Calculations with PBEsol in VASP were used to locate the biaxial strain in the (001) plane at which the in-plane stress of W2MoO9 (Cmmm) came to -8.1 GPa, within 0.7 GPa. Only the settings -1.6, -0.8, +0.8 and +1.6 % were available for the calculations.

At +0.8 %, the initial run resulted in 3.6 GPa. The result was too high, so the next setting was taken on the side indicated by the relation that more stretching needs more tensile stress. -0.8 % was then calculated, giving -3.8 GPa. Drawing a straight line through the last two points gave an estimate of about -1.73 %. The nearest available setting was -1.6 %, which gave -7.8 GPa. This value fell within the tolerance, so the search was concluded after three runs.